**Control of lattice parameter c in Hf5CuSn3 (P6_3/mcm) by pressure**

At what pressure does the lattice parameter c of Hf5CuSn3 (P6_3/mcm) reach 5.7771 Å, within 0.0070 Å? Calculations with SevenNet-l3i5 in SevenNet are used to answer this. Calculations are available only at 0, 2, 4 and 8 GPa.

We start at 0 GPa, which gives 5.8134 Å. The value so far is too high. Since pressure usually shortens the lattice parameters, the next setting is 4 GPa, which gives 5.7419 Å. From a linear estimate through the last two points, the target lies at about 2.0 GPa. The run at the nearest available setting, 2 GPa, gives 5.7760 Å. The result lies within the tolerance, so the search stops here.

Below, the runs described in this section are listed in the order of execution.

\begin{tabular}{lr}
\hline
pressure (GPa) & c (Å) \\
\hline
0 & 5.8134 \\
4 & 5.7419 \\
2 & 5.7760 \\
\hline
\end{tabular}